For Mn3FeNi4 (P4/mmm), the biaxial strain in the (001) plane is varied until the net spin moment per atom is within 0.004 μB of 2.037 μB. The runs use PBEsol in FLEUR. Results can be obtained for -2, -1, 0, +1 and +2 %, and for no setting in between or beyond.

The initial run is at 0 %. It gives 2.024 μB. This is below the target, and one run does not show which direction raises it, so a second run is made at -2 %. It gives 1.957 μB. Reversing direction, the next run is at +2 % and yields 2.050 μB. The last two runs define a straight line that meets the target at about +1.4 %. Running at the nearest available setting, +1 %, gives 2.040 μB. This meets the target within the tolerance. The search ends after four runs.